Adjusting the pressure to obtain a target mean nearest-neighbour distance for Ca2AuN (Heusler)

We searched for the pressure that brought the mean nearest-neighbour distance of Ca2AuN (Heusler) to 2.9081 Å, within 0.0060 Å, using MACE-MPA-0 calculations performed with MACE. The grid of settings comprised 0, 2.5, 5, 7.5 and 10 GPa only.

A first calculation was made at 7.5 GPa and gave 2.8689 Å. Because pressure usually brings the atoms closer together, and the result up to that point was too low, 5 GPa was chosen next. It gave 2.8948 Å.

The target had not yet been reached, although the last step went the right way, so the next run was made at 0 GPa, with the result 2.9629 Å. The target was bracketed by 0 GPa and 5 GPa, and a run at 2.5 GPa in between gave 2.9250 Å. The settings 2.5 GPa and 5 GPa are neighbours, and the target of 2.9081 Å lay between their results. Neither result fell within the tolerance, so the search ended without a match. The closest was 5 GPa at 2.8948 Å. A linear estimate between the two put the target near 3.9 GPa.